Matching a required Grüneisen parameter within a set of crystals of the Cu3Au type that contain aluminium

The task was to find which of 10 crystals of the Cu3Au type that contain aluminium has a Grüneisen parameter of 1.601, within 0.040. The Grüneisen parameter was calculated for one candidate at a time with PBEsol in VASP.

Earlier calculations had given the following values of shear modulus for the candidates.

| candidate | shear modulus (GPa) |
|---|---|
| Zr3Al | 57.76 |
| TiAl3 | 74.72 |
| Al3Ag | 23.37 |
| Al3Rh | 52.33 |
| Ti3Al | 71.41 |
| LuAl3 | 69.77 |
| AlCu3 | 52.81 |
| HfAl3 | 69.17 |
| ZrAl3 | 71.30 |
| Al3Cu | 39.45 |

For crystals of the Cu3Au type that contain aluminium, earlier results indicated that the Grüneisen parameter was mostly smaller where the shear modulus was higher. The search made use of this. ZrAl3 was calculated first. Its Grüneisen parameter came out at 1.658. To bring the value down, a higher shear modulus was needed. TiAl3, at 74.72 GPa, was calculated and returned 1.622. The requirement was met, and no further crystals were examined.